The question was which of 9 crystals of space group C2/c that contain oxygen reaches a band gap of 7.66 eV within 0.20 eV, and we answered it by calculating one candidate at a time with mBJ in VASP. The crystal structures had been relaxed beforehand with PBEsol.

The table gives the known mean atomic mass of every candidate.

```
candidate  mean atomic mass (u)
Ta2O5                        63
Y2GeO5                       41
Li2ZrO3                      26
MgSiO3                       20
V2O5                         26
Nb2O5                        38
Li2HfO3                      40
AlCuW2O8                     49
Li2CO3                       12
```

Among crystals of space group C2/c that contain oxygen, a higher mean atomic mass has mostly gone with a smaller band gap in earlier results, and this guides which candidate to try. For Y2GeO5, the first candidate, the band gap is 6.42 eV. This is too low, so we turned to a crystal with a lower mean atomic mass: Nb2O5, whose mean atomic mass is 38 u, gives 3.31 eV. The outcome for Nb2O5 runs against the rule of thumb, showing that the mean atomic mass does not account for everything. The search continued. Since the result is too low, we chose Li2CO3, whose mean atomic mass is lower at 12 u, and obtained 7.55 eV. The result falls within the tolerance, so this is the crystal the search was looking for.